## Selecting from crystals of four elements by effective electron mass

The question is which of 14 crystals of four elements reaches an effective electron mass of 0.480 mₑ, with a tolerance of 0.030 mₑ. Candidates are calculated individually with PBEsol in VASP. The following values of the band gap come from earlier calculations on the candidates.

```json
[
  {"candidate": "SnPbCl2O (Pmmn)", "band gap (eV)": 1.6},
  {"candidate": "TaNbAl2O8 (Imm2)", "band gap (eV)": 2.3},
  {"candidate": "SrTi2PbO6 (I4mm)", "band gap (eV)": 1.9},
  {"candidate": "K2SrSb2O7 (I4/mmm)", "band gap (eV)": 0.5},
  {"candidate": "NaLiH2S2 (Pm)", "band gap (eV)": 3.2},
  {"candidate": "AlIn5AsP5 (P3m1)", "band gap (eV)": 0.5},
  {"candidate": "Si8GeSnC10 (Pm)", "band gap (eV)": 0.9},
  {"candidate": "ScAl2B3N6 (P31m)", "band gap (eV)": 3.5},
  {"candidate": "Th2PIO2 (P4mm)", "band gap (eV)": 0.3},
  {"candidate": "Al3Ga3As2N4 (Cm)", "band gap (eV)": 1.7},
  {"candidate": "Cs4Cd3PbBr12 (Im-3m)", "band gap (eV)": 1.8},
  {"candidate": "ZrSnPb2O6 (I4/m)", "band gap (eV)": 2.2},
  {"candidate": "Li2CdSiO4 (Pmn2_1)", "band gap (eV)": 2.9},
  {"candidate": "CsCNO (Pnma)", "band gap (eV)": 4.5}
]
```

Earlier results for crystals of four elements show that those with a larger band gap mostly have a larger effective electron mass. This guides the choice of the next candidate.

For the first candidate, Al3Ga3As2N4, the effective electron mass comes out as 0.162 mₑ.

Since the value is below the target, a crystal with a larger band gap is chosen next. This is Li2CdSiO4 (2.9 eV), which gives 0.409 mₑ.

Fitting a straight line to the last two points gives a target band gap near 3.2 eV. NaLiH2S2, with 3.2 eV, is the nearest candidate left and gives 0.476 mₑ.

The calculation for NaLiH2S2 gives 0.476 mₑ, which meets the target of 0.480 mₑ after three runs.